The biaxial strain in the (001) plane giving Sn4Te3Se (P4/mmm) a density of 6.89 g/cm³ (within 0.03 g/cm³) is sought. Each run uses PBEsol in VASP 6.6.1. Runs are available only at -4.5, -3, -1.5 and 0 %.

Run 1, at 0 %: 6.50 g/cm³.

Value so far is too low. Since stretching a crystal usually lowers its density, the next setting is -3 %, which gives 6.89 g/cm³.

The result is close enough to 6.89 g/cm³. Search ends.